The question was which of these 14 crystals that contain barium has an effective hole mass of 0.6 mₑ, give or take 0.1 mₑ. I ran the candidates one by one with PBEsol in VASP. From earlier calculations, the candidates have the following band gaps.

```
candidate,band gap (eV)
Ba2Sr3Ta2Nb2O15 (P3m1),3.055
BaCaTi2O6 (R3m),2.248
Ba2Ca3As2O2 (I4/mmm),1.093
Ba3Bi2O6 (I4/mmm),0.334
BaTiPb2O6 (P4mm),0.295
BaCaZr2O6 (Amm2),3.327
Ba5P4 (Pnma),0.868
BaTi2SnO7 (Imma),1.119
BaSnS2 (P2_1/c),1.622
BaNa4S2Cl2 (P4/mmm),2.224
BaCdC2O6 (R-3m),2.671
Ba2YInSe5 (Cmc2_1),1.060
BaHfAl2O6 (P2_1/m),2.247
BaCeO3 (Pnma),2.225
```

Earlier results help here. For crystals that contain barium, those with a larger band gap mostly show a larger effective hole mass. So the band gap guides the search.

I started with BaHfAl2O6, which gave 1.4 mₑ.

The result was above the target. So I went to a smaller band gap and chose Ba2YInSe5 (1.060 eV). That gave 0.4 mₑ.

A linear estimate from the last two results points to a band gap near 1.297 eV. The closest remaining candidate is BaTi2SnO7 (1.119 eV). The result was 0.6 mₑ.

That matches 0.6 mₑ within the tolerance. This is the one. It took three runs.